Target: a mean nearest-neighbour distance of 2.7870 Å, within 0.0300 Å. Candidates: 10 crystals of space group R-3m that contain gold. Each is calculated in turn with AM05, using SIESTA 5.4.2. Each candidate's mean atomic mass, known in advance, is given below.

| candidate | mean atomic mass (u) |
|---|---|
| ZnAu | 131 |
| AuPd | 152 |
| ZnCd3Au4 | 149 |
| AgAu | 152 |
| AgAu3O2 | 122 |
| CdAu | 155 |
| CoAu | 128 |
| NiAu | 128 |
| CuAuO2 | 73 |
| Zn3CdAu4 | 137 |

For crystals of space group R-3m that contain gold, a higher mean atomic mass has mostly gone with a larger mean nearest-neighbour distance in earlier results, and the choice follows this.

The first candidate is ZnAu. Its mean nearest-neighbour distance comes out as 2.7206 Å. To raise the result, the next crystal has a higher mean atomic mass: ZnCd3Au4, 149 u, giving 2.8657 Å. The last two results give a linear estimate of about 139 u for the mean atomic mass. Among the rest, Zn3CdAu4 (137 u) is nearest. It gives 2.7762 Å. After three runs, Zn3CdAu4 meets the target with 2.7762 Å.